The basal-plane Drude plasma energy of Hf2Ge (I4/mcm) should reach 3.00 eV within 0.01 eV. The biaxial strain in the (001) plane is varied to find the point. Method: PBEsol, program: the unnamed code. Calculations can be done for -0.75, 0, +0.75 and +1.5 % and for no other settings.

First setting 0 %. The value comes out as 2.92 eV.

This is too low. One run does not show which way to go, so a second run is made at -0.75 %. It gives 3.00 eV. The target was 3.00 eV. This result is within the tolerance. No further runs are needed.